Using MACE with MACE-MPA-0+D3(BJ), we search for the biaxial strain in the (0001) plane that brings the in-plane stress of Zn6Te2SeS3 (P3m1) to −1.50 GPa within 0.20 GPa. The accessible settings are restricted to -1.6, -0.8, +0.8 and +1.6 %.

Starting at −0.8 % gives −0.91 GPa.

Because more stretching needs more tensile stress, a value that is too high points to −1.6 %. It gives −1.88 GPa. The search ends without a match. The target of −1.50 GPa falls between the results for −1.6 % and −0.8 %, adjacent settings, yet neither is within tolerance. The nearest is −1.6 % (−1.88 GPa). Interpolating linearly, the target would be reached at about −1.29 %.